Among 14 single layers, the aim is an effective electron mass of 0.9 mₑ (tolerance 0.1 mₑ). Candidates are calculated one by one using PBEsol in GPAW 26.7.0. All structures had been relaxed with r2SCAN prior to these calculations.

The table lists the minimum direct gap for every candidate, taken from previous calculations.

\begin{tabular}{lr}
\hline
candidate & minimum direct gap (eV) \\
\hline
ZnSn3O4 & 2.72 \\
SnPHO3 & 4.26 \\
ScBiSb2S6 & 1.54 \\
CdI2 & 2.82 \\
BiSbS3 & 1.27 \\
BiSbTe3 & 1.06 \\
CdSn3O4 & 1.45 \\
InBi2SbTe6 & 0.89 \\
In3Se2S & 1.61 \\
Ga3Se2S & 2.16 \\
ScBiSb2Se6 & 1.37 \\
ZnI2 & 2.49 \\
MgI2 & 4.24 \\
MgSn3O4 & 2.74 \\
\hline
\end{tabular}

Prior data on single layers link a larger minimum direct gap with a larger effective electron mass in most cases. This relation directs the search.

We start with SnPHO3, which gives 2.1 mₑ. This is too high, so a crystal with a smaller minimum direct gap follows: MgSn3O4, with 2.74 eV. It gives 0.5 mₑ. Linear estimation gives a minimum direct gap of about 3.12 eV for the target. Among the candidates left, CdI2 lies nearest at 2.82 eV, and its result is 0.7 mₑ. The result falls short of the target. We turn to MgI2, whose minimum direct gap is larger at 4.24 eV, and obtain 0.9 mₑ. This crystal meets the target of 0.9 mₑ within the tolerance, so the search stops here.